### Which of the crystals of space group Cm has the wanted volume per atom

Here is how I searched 11 crystals of space group Cm for a volume per atom of 12.49 Å³, within 0.60 Å³. The runs used PBE in VASP, one candidate at a time.

These are the known mean atomic masses of the candidates:

| candidate | mean atomic mass (u) |
|---|---|
| Pd3IrGe | 116.82 |
| BaTiO3 | 46.64 |
| Sn15Se17 | 97.60 |
| InP | 72.90 |
| AgB2 | 43.16 |
| NaBe5H | 9.87 |
| Al4As3 | 47.53 |
| Be2Br3 | 51.55 |
| Al6N | 25.13 |
| In5Bi7Te5Se7 | 134.49 |
| HfN | 96.25 |

For crystals of space group Cm, earlier results show a clear trend. A higher mean atomic mass usually means a larger volume per atom. So I picked candidates with that in mind.

In5Bi7Te5Se7 came first, with a result of 31.98 Å³.

Too high. Next was Al6N, with a lower mean atomic mass of 25.13 u. The result was 15.51 Å³.

That is too high, so I picked a crystal with a lower mean atomic mass: NaBe5H, at 9.87 u. It gave 12.88 Å³.

That matches 12.49 Å³ within the tolerance. This is the one. It took three runs.